We want the biaxial strain in the (0001) plane at which Li2TaAsO6 (R3) has a minimum direct gap of 3.12 eV, give or take 0.02 eV. I used PBE in VASP 6.6.1 to find it. I can only run it at -1.2, 0, +1.2 and +2.4 %.

At -1.2 %, the first result is 3.20 eV. My first run sat at the very end of the available settings. Its value came out too high. So the search can only move in one direction. I ran 0 % next. The result is 3.15 eV.

From the last two runs, a linear estimate gives about +0.7 %. The closest available choice is +1.2 %. The result there is 3.06 eV. So there is no setting that works. 3.12 eV lies between what 0 % and +1.2 % give, and they are adjacent. Both results are outside the tolerance. Of the two, 0 % is closer at 3.15 eV. A straight-line estimate gives about +0.4 % for the target.